This search went through 14 crystals that contain lanthanum to find one with a band gap of 1.89 eV, within 0.20 eV, with the band gap obtained for each candidate in turn from r2SCAN calculations in GPAW 26.7.0. Structural relaxation had been carried out earlier with PBEsol, and the relaxed structures were used as given.

The known mean atomic mass of each candidate is given below.

| candidate | structure | mean atomic mass (u) |
|---|---|---|
| LaYAl2O6 | I-42m | 37.78 |
| LaScO3 | P-6m2 | 46.37 |
| LaS | rock salt | 85.48 |
| La3Mg | Cu3Au type | 110.26 |
| NaLaTi2O6 | I-42m | 35.36 |
| KLaTi2O6 | I-42m | 36.97 |
| KLaTi2O6 | P4/mmm | 36.97 |
| RbLaO2 | R-3m | 64.09 |
| La2Ru6SiGe3 | P-6m2 | 94.18 |
| LaB6 | Pm-3m | 29.11 |
| La2Zn3Pd4Ge3 | P6/mmm | 93.13 |
| LaAlO3 | P3m1 | 42.78 |
| NaLaTe2 | R-3m | 104.27 |
| LaTl | CsCl type | 171.64 |

Among crystals that contain lanthanum, earlier results indicated that the band gap was mostly smaller where the mean atomic mass was higher. The search was guided by this.

1. The calculation for the first candidate, La2Zn3Pd4Ge3, gave 0.00 eV.
2. The value fell short of the target, so the search turned to a crystal with a lower mean atomic mass, LaScO3 at 46.37 u. The result was 1.97 eV.

The calculation for LaScO3 gave 1.97 eV, which met the target of 1.89 eV. In total, two runs were needed.